This section determines the biaxial strain in the (100) plane at which the minimum direct gap of AlH3O3 (P2_1/c) reaches 5.659 eV, within 0.020 eV, using PBE+D3 calculations in SIESTA 5.4.2. A relaxation with PBE+D3(BJ) preceded these calculations and supplied the crystal structures. Calculations are available only at the settings -3, -2, -1 and 0 %.

The search begins at 0 %, where the result is 5.613 eV. The value from the first run, made at the end of the available range, is too low. The search accordingly moves to the settings that remain on one side, beginning with -2 %, which gives 5.791 eV. The runs at -2 % and 0 % enclose the target. An intermediate setting, -1 %, gives 5.706 eV. The search concludes without success. The target of 5.659 eV lies between the values for the adjacent settings -1 % and 0 %, and both miss it by more than the tolerance. The closer value, 5.613 eV, belongs to 0 %. A linear estimate puts the required setting at about -0.5 %.

All runs described above appear in the table below, in the order of their execution.

| strain (%) | minimum direct gap (eV) |
|---|---|
| 0 | 5.613 |
| -2 | 5.791 |
| -1 | 5.706 |